# Adjustment of thickness of a film with (110) faces to reach the required electron affinity of BaS (rock salt)

Calculations with PBE0@PBE in GPAW were run to find the thickness of a film with (110) faces that brought the electron affinity of BaS (rock salt) to 1.38 eV within 0.03 eV. The geometries used were taken from prior relaxations with LDA. Only the settings 4.4, 8.9, 13.3 and 17.8 Å were available for runs.

A first calculation at 4.4 Å returned 1.00 eV.

The search started from an end setting, where the value was found to be too low. This left settings on one side only. 13.3 Å followed and yielded 1.37 eV.

The result met the target of 1.38 eV within the tolerance, so no further runs were made.